This section traces a search for the biaxial strain in the (100) plane at which the band gap of Zn2SiGeN4 (P2_1) equals 2.50 eV, within 0.04 eV, based on PBE+D3 calculations performed in SIESTA. Before these calculations, the crystal structures had been relaxed with PBE. It should be kept in mind that the calculations were restricted to 0, +1.5, +3 and +4.5 %.

The search opens with a run at 0 %, which gives 2.76 eV. A value that is too high at the very end of the range leaves only one direction open. The search accordingly moves to +1.5 %, where the result is 2.52 eV. That result is close enough to the target, so no further runs are needed. In total the search took two runs.